Which of the crystals that contain zinc has the wanted minimum direct gap?

We have 12 crystals that contain zinc and want one with a minimum direct gap of 0.749 eV, within 0.040 eV. The minimum direct gap is calculated for one candidate at a time, with LDA using the unnamed code. We begin with what is already known. Earlier calculations provide the volume per atom for every candidate, and these values are collected here.

```json
[
  {"candidate": "MgZn3Sn2Se6", "structure": "P31m", "volume per atom (Å³)": 25.9},
  {"candidate": "ZnGa2SiO6", "structure": "I4/m", "volume per atom (Å³)": 9.9},
  {"candidate": "MgZnSe2", "structure": "P-4m2", "volume per atom (Å³)": 23.4},
  {"candidate": "Zn3BeCd4Se8", "structure": "Pm", "volume per atom (Å³)": 23.5},
  {"candidate": "MgZnO2", "structure": "R-3m", "volume per atom (Å³)": 9.2},
  {"candidate": "Zn2CdHg2Te5", "structure": "Cm", "volume per atom (Å³)": 30.5},
  {"candidate": "Zn2HgSeS2", "structure": "Cm", "volume per atom (Å³)": 21.3},
  {"candidate": "ZnIn2SiO6", "structure": "I4/m", "volume per atom (Å³)": 10.0},
  {"candidate": "Zn3BeCd4S8", "structure": "Pm", "volume per atom (Å³)": 20.4},
  {"candidate": "ZnCd3Te4", "structure": "P-43m", "volume per atom (Å³)": 31.3},
  {"candidate": "ZnO", "structure": "wurtzite", "volume per atom (Å³)": 11.3},
  {"candidate": "Zn3BeCd4Te8", "structure": "Pm", "volume per atom (Å³)": 29.0}
]
```

Among crystals that contain zinc, earlier results show a general pattern: where the volume per atom is larger, the minimum direct gap is mostly smaller. This helps guide the search. The search starts with MgZnO2, which gives 2.493 eV. This is above the target. A larger volume per atom should help. ZnCd3Te4 has a volume per atom of 31.3 Å³, and its result is 0.738 eV. Since the result lies within the tolerance of the target, this is the crystal we were searching for.